At which biaxial strain in its plane does the electron affinity of WTe2 (single layer) reach 3.615 eV, within 0.020 eV? To answer this, we ran WC calculations in ABINIT. The crystal structures were relaxed with PBEsol before these calculations. The available runs cover 0, +1, +2 and +3 %, and nothing in between or beyond.

At 0 %, the first result is 3.472 eV. At the end of the range, the first run gave a value that is too low. That leaves settings on one side only. Next is +1 %, which gives 3.627 eV. This is close enough to the target of 3.615 eV, and the search ends after two runs.